Crystals of space group I-4m2 screened for a target band gap

We look for a crystal with a band gap of 2.7 eV, within 0.1 eV, among 12 crystals of space group I-4m2. Candidates are calculated one at a time with LDA, using GPAW.

For each candidate, the volume per atom has been calculated before. These values are collected in the table below.

| candidate | volume per atom (Å³) |
|---|---|
| ScTaO4 | 12.66 |
| CdHg2Te3 | 33.03 |
| GaGeSbTe4 | 27.59 |
| GaB2P3 | 13.93 |
| Al2GaP3 | 20.09 |
| GaGeBiS4 | 20.61 |
| Ga2InN3 | 12.58 |
| Ga2TlP3 | 21.92 |
| Zn2BeSe3 | 19.76 |
| ZnHg2SeS2 | 23.42 |
| Ga3As2P | 21.55 |
| InGeSbSe4 | 23.96 |

In earlier results for crystals of space group I-4m2, the volume per atom and the band gap mostly move in opposite directions, so that a larger volume per atom tends to mean a smaller band gap. The candidates are picked with this in mind. The first candidate is GaGeBiS4, and its band gap comes out at 0.0 eV. That is too low. A candidate with a smaller volume per atom is needed, so ScTaO4 (12.66 Å³) comes next and gives 2.7 eV. With 2.7 eV, ScTaO4 meets the target of 2.7 eV. This took two runs.